In this example we had 15 crystals of space group C2/m and wanted to find one with a Debye temperature of 321.1 K, within 20.0 K. We calculated the Debye temperature with PET-OMat-S in UPET, one candidate at a time. We already had the mean atomic mass of all candidates, as shown in the table below.

| candidate | mean atomic mass (u) |
|---|---|
| ZrHf3N4 | 85 |
| Pb4TeSeS2 | 137 |
| FeRu5Sn6 | 106 |
| Ta2NbWO8 | 64 |
| HfNb3O8 | 49 |
| TaMo3N2 | 83 |
| YAlIn2N4 | 50 |
| Zr5Hf2N7 | 65 |
| Fe2Ni2Mo | 65 |
| TaV2CrC4 | 48 |
| Zr7HfC6N2 | 57 |
| Na2Cu2MoO6 | 33 |
| TaAsP | 96 |
| ZnFeB8 | 21 |
| Ba5SeS4 | 89 |

Among crystals of space group C2/m, a higher mean atomic mass had mostly gone together with a lower Debye temperature in earlier results. This pattern helped us decide which candidate to try. As the first candidate we took YAlIn2N4. The result was 516.3 K. Since the value was too high, the next candidate needed a higher mean atomic mass. We took ZrHf3N4 (85 u), which gave 486.7 K. This was too high, so next we chose a crystal with a higher mean atomic mass: FeRu5Sn6, whose mean atomic mass is 106 u. It gave 327.6 K. FeRu5Sn6 met the target with 327.6 K. This took three runs in total.